Which pressure gives the wanted lattice parameter c for Cu2WSe2S2 (Fmm2)

At which pressure does the lattice parameter c of Cu2WSe2S2 (Fmm2) equal 9.281 Å, within 0.040 Å? Calculations with PBE+D3(BJ) in GPAW 26.7.0 settle it. Only 0, 2, 4 and 6 GPa can be used. Other settings are not available for runs.

At 0 GPa, the first calculation gives 10.175 Å. The value so far is too high. It is known that pressure usually shortens the lattice parameters. The next setting is therefore 2 GPa. It gives 9.771 Å. The last two runs define a straight line. It meets the target near 4.4 GPa. The run is made at 4 GPa, the nearest setting, and gives 9.501 Å. A linear estimate from the last two runs points to about 5.6 GPa. The closest setting that can be used is 6 GPa. The result there is 9.289 Å. This lies within the tolerance. The search took four runs.